**A target effective electron mass among crystals that contain cadmium**

Target: an effective electron mass of 0.517 mₑ, within 0.010 mₑ, among 12 crystals that contain cadmium. Each candidate is calculated in turn using WC in GPAW. Before the calculations, the structures were relaxed using r2SCAN. The band gap of each candidate, from earlier calculations, is listed below.

| candidate | structure | band gap (eV) |
|---|---|---|
| Al2CdS4 | I-4 | 2.66 |
| Cd2Pb2Te3Se | P3m1 | 1.11 |
| CdP2 | I4_122 | 0.65 |
| Ga2CdS4 | I-4 | 2.12 |
| K2CdCl4 | I4/mmm | 3.13 |
| Al3GaCd2S8 | C2 | 2.45 |
| AlGaCdS4 | I-4 | 2.32 |
| Tl2CdCl4 | I4/mmm | 2.69 |
| Cd4CCl4 | I4/mmm | 0.39 |
| CdPbTeSe | P3m1 | 0.71 |
| Cs2CdCl4 | I4/mmm | 3.03 |
| AlGa3Cd2S8 | C2 | 2.23 |

Earlier results suggest that, within crystals that contain cadmium, the effective electron mass is mostly larger where the band gap is larger. This informs the next choice.

First comes Al3GaCd2S8. Its effective electron mass is 0.245 mₑ.

The last result is too low, so a crystal with a larger band gap comes next: K2CdCl4, at 3.13 eV. It gives 0.508 mₑ.

The search ends with this crystal, which meets the target after two runs.